Which of 14 crystals of space group P4mm has a transverse speed of sound of 4.280 km/s within 0.080 km/s? Candidates calculated in turn with MACE-MPA-0 using MACE. Known values of mean nearest-neighbour distance from previous calculations, per candidate:

| candidate | mean nearest-neighbour distance (Å) |
|---|---|
| SrTaRu2Si2 | 2.586 |
| NiPd | 2.565 |
| TiIr3Ru3Mo | 2.712 |
| HfTaNbRu3 | 2.741 |
| Ti3Ta2CuRh4 | 2.709 |
| HfTiCN | 2.183 |
| FeNi2Pt | 2.546 |
| MnZnAlCu | 2.600 |
| SrTiRu2Si2 | 2.578 |
| ZrTi2NbN4 | 2.112 |
| Mg2ZnCuO4 | 2.123 |
| BaCaTi2O6 | 2.038 |
| CoCu2Pt | 2.565 |
| TiAlCoAg | 2.568 |

Earlier results for crystals of space group P4mm show that a larger mean nearest-neighbour distance mostly goes with a lower transverse speed of sound. This guides the choice of candidates here.

TiAlCoAg first. Result 2.787 km/s.

To bring the result up, ZrTi2NbN4 is calculated next, with a smaller mean nearest-neighbour distance of 2.112 Å. It gives 4.257 km/s.

That meets the target of 4.280 km/s, so this crystal is the one looked for. Stopped after two runs.